Sought: the strain along [11-20] under uniaxial stress at which Mo2TeSeS2 (P3m1) has a density of 6.287 g/cm³, within 0.008 g/cm³. Calculations with PET-MAD-S 1.6+D3(BJ) in UPET 0.3.1. The available settings are limited to -2, -1, 0, +1 and +2 %.

Starting at -1 %, the result is 6.413 g/cm³. As stretching a crystal usually lowers its density, a value that is too high points to +1 %. That run gives 6.326 g/cm³. The last two runs, joined by a straight line, put the target near +1.9 %. At +2 %, the closest setting available: 6.283 g/cm³. The search is complete after three runs, as this result lies within tolerance.

Below are all runs, in the order they were made.

```
strain (%)	density (g/cm³)
-1	6.413
1	6.326
2	6.283
```